Among 14 crystals of four elements, the one with a transverse speed of sound of 4.409 km/s, within 0.100 km/s, was sought by calculating one candidate after another with PET-OMAD-S in UPET.

The following table gives the known mean atomic mass of each candidate.

```
candidate	structure	mean atomic mass (u)
AlIn5AsP5	P1	69
Sc6InSnB2	Fm-3m	52
YSc2InN4	R-3m	44
Al2Ga3In5Sb10	Pm	103
CdRuBiP	R3m	113
GaInBiAs	R3m	117
In4Sb2AsP	P-42m	101
SrCaPd4P4	Cmmm	68
Al2In2BiAs3	Amm2	90
B5As2PN2	R3m	26
Cs2InTlCl6	P4/mmm	80
GaAgTeSe	P3m1	96
ZnBeHgTe3	P3m1	110
Ca6AsP2I3	C2/m	63
```

Since earlier results for crystals of four elements mostly pair a higher mean atomic mass with a lower transverse speed of sound, candidates were chosen with this in mind.

Starting with Al2In2BiAs3, the calculation yields 2.051 km/s. To raise the value, the search moves to a lower mean atomic mass and takes YSc2InN4 (44 u), which gives 4.382 km/s. That matches 4.409 km/s within the tolerance, so this crystal is the one being looked for.